### Searching crystals of space group Pm for a given shear modulus

Which of 10 crystals of space group Pm has a shear modulus of 38.94 GPa, within 2.00 GPa? We calculate the shear modulus with PET-OMat-S in UPET 0.3.1, one candidate at a time. For each candidate, the volume per atom is already known from previous calculations. The table collects these values.

| candidate | volume per atom (Å³) |
|---|---|
| Al4Ga4AsN7 | 12.4 |
| ZrHf3Si3Ge | 17.6 |
| Zn2Hg4Te3Se3 | 31.2 |
| HfTi2Ni2Si3 | 14.7 |
| Y2ScIn5N8 | 13.3 |
| MnAl5Co2PtIr | 12.8 |
| AlGa2InAsP3 | 22.9 |
| Ga3In3SbP5 | 25.0 |
| Fe3Co2Ni6Pd | 11.4 |
| Co3NiSi2Ge2 | 12.6 |

The choice of the next candidate follows a trend seen in earlier results for crystals of space group Pm: a larger volume per atom mostly comes with a lower shear modulus. The first candidate is Y2ScIn5N8, and its shear modulus comes out as 89.31 GPa. This result is too high, so we turn to a crystal with a larger volume per atom: Ga3In3SbP5, whose volume per atom is 25.0 Å³. It gives 33.47 GPa. From a linear estimate through the last two points, the target requires a volume per atom near 23.9 Å³. The nearest remaining candidate is AlGa2InAsP3, at 22.9 Å³, which gives 38.98 GPa. Here the result agrees with the target of 38.94 GPa, which identifies this crystal as the one sought.